At which pressure does the density of KHf2AsO6 (Amm2) hit 7.234 g/cm³, within 0.020 g/cm³? We find out by running r2SCAN calculations in VASP 6.6.1. We can run the calculations at 0, 3, 6 and 9 GPa and at no other settings.

First up is 0 GPa, giving 6.848 g/cm³. So far the result is too low. We know that pressure raises the density, so that points to 3 GPa as the next setting. It gives 6.979 g/cm³.

The straight line through the two most recent runs hits the target around 8.8 GPa. At 9 GPa, the nearest available setting, we get 7.220 g/cm³. Close enough to the target of 7.234 g/cm³, so we are done after three runs.